This entry documents a search for the strain along [010] under uniaxial stress at which TaNb2Al7Co2 (Cm) attains a density of 6.11 g/cm³ (tolerance 0.01 g/cm³), using PET-OMat-S in UPET. The search is restricted to the computed settings, namely -1.5, -0.75, 0, +0.75 and +1.5 %.

Starting at 0 %, the value obtained is 6.14 g/cm³.
As stretching a crystal usually lowers its density, and the value obtained so far was too high, the search continued with +0.75 %. The result was 6.11 g/cm³.
As the result falls within the tolerance, the search is complete.